The task is to find the biaxial strain in the (0001) plane at which the density of Zn4CdS5 (P3m1) reaches 4.410 g/cm³, within 0.010 g/cm³, using r2SCAN calculations in VASP. Only the settings -2, -1, 0, +1 and +2 % were available for the runs.

A first run is made at 0 % and gives 4.295 g/cm³. So far the result is too low, and because stretching a crystal usually lowers its density, the search moves to -2 %. There the calculation gives 4.417 g/cm³.

With this value inside the tolerance, the search stops after two runs. Between the runs, an interpolation places the setting for exactly 4.410 g/cm³ near -1.89 %.